## Finding the biaxial strain in the (0001) plane that gives MoP (WC type) a chosen density of states near the Fermi level

The aim is a density of states near the Fermi level of 0.44 states/eV per atom for MoP (WC type), within 0.01 states/eV per atom, and the setting to vary is the biaxial strain in the (0001) plane. Each run is a PBE calculation in Quantum ESPRESSO. I can only run the calculation at 0, +1.2, +2.4 and +3.6 %, so I will restrict the search to these settings.

To start, I take 0 % and get 0.41 states/eV per atom.

My first run used a setting at one end of the range, and the value came out too low. That leaves settings on one side only, so I try +1.2 % next, which gives 0.44 states/eV per atom.

That meets the target 0.44 states/eV per atom within the tolerance, and I stop.